## Finding the pressure that gives BiFeO3 (R3c) a chosen density

The task is to find the pressure at which BiFeO3 (R3c) has a density of 8.38 g/cm³, to within 0.02 g/cm³. The calculations use PBE in Quantum ESPRESSO 7.5. Only the following settings are available for runs: 0, 1.5, 3, 4.5 and 6 GPa.

The run at 0 GPa comes first and gives 8.13 g/cm³. Because pressure raises the density, a result that is too low points toward 1.5 GPa. Running at 1.5 GPa, we obtain 8.26 g/cm³. The linear estimate from the last two runs is about 2.9 GPa. The nearest setting we can use is 3 GPa, and it yields 8.37 g/cm³. Since this is within the tolerance, the search is finished after three runs.